Dependence of the volume per atom of NaFeP2S7 (C2) on strain along [001] under uniaxial stress

The aim is the strain along [001] under uniaxial stress giving NaFeP2S7 (C2) a volume per atom of 24.762 Å³, within 0.020 Å³, found by PET-OMat-S calculations in UPET. The runs are restricted to 0, +0.5, +1 and +1.5 %.

Run one, at 0 %, gives 24.615 Å³. The value so far is too low. Since stretching a crystal usually gives it more volume, the next run uses +0.5 %, which gives 24.763 Å³. This meets the target within the tolerance and concludes the search.